Finding the right pressure for a target basal-plane lattice thermal conductivity at 300 K in GaAlN2 (R3m)

For GaAlN2 (R3m), I searched for the pressure that sets its basal-plane lattice thermal conductivity at 300 K to 174.7 W/(m K), within 1.0 W/(m K), using PBEsol in VASP. The settings available to me were limited to 0, 1.5, 3 and 4.5 GPa.

I began with 0 GPa, which gives 160.9 W/(m K). Because I had started at an extreme setting and fallen short, there was only one direction left to go. I moved to 3 GPa and obtained 175.3 W/(m K). Since this is within the tolerance, there was no need for another run. Between the runs, an interpolation puts the exact value of 174.7 W/(m K) at roughly 2.87 GPa.